Which of 9 films with (101) faces comes to an electron affinity of 1.45 eV, within 0.10 eV, was determined through successive HSE06 calculations in VASP, one candidate per run.

The candidates and their band gap, as known from earlier calculations, are set out below.

```
candidate      crystal structure    film  band gap (eV)
GeO2(101)               P4_12_12  12.3 Å            5.1
SiO2(101)                 rutile   9.0 Å            6.1
SrB2C2(101)               I4/mcm   8.9 Å            1.1
SnO2(101)                 rutile   5.3 Å            2.4
ZrGeO4(101)               I4_1/a   8.8 Å            5.1
BeO(101)                P4_2/mnm   4.6 Å            6.9
TiO2(101)               I4_1/amd  10.5 Å            4.1
CaWO4(101)                I4_1/a  14.2 Å            5.9
SrAlGaS4(101)             P4/nbm   9.2 Å            3.6
```

For films with (101) faces, earlier calculations indicate that the electron affinity is mostly smaller where the band gap is larger. The search made use of this.

The initial candidate, SrB2C2(101), has a calculated electron affinity of 2.87 eV. Since the value exceeds the target, the next candidate is SnO2(101), whose band gap is larger at 2.4 eV. Its result is 6.00 eV. The value for SnO2(101) departs from the expected trend, and the band gap is therefore not all that counts. Since the value exceeds the target, the next candidate is BeO(101), whose band gap is larger at 6.9 eV. Its result is 1.39 eV. Its result meets the target of 1.45 eV within the tolerance, which identifies it as the crystal sought.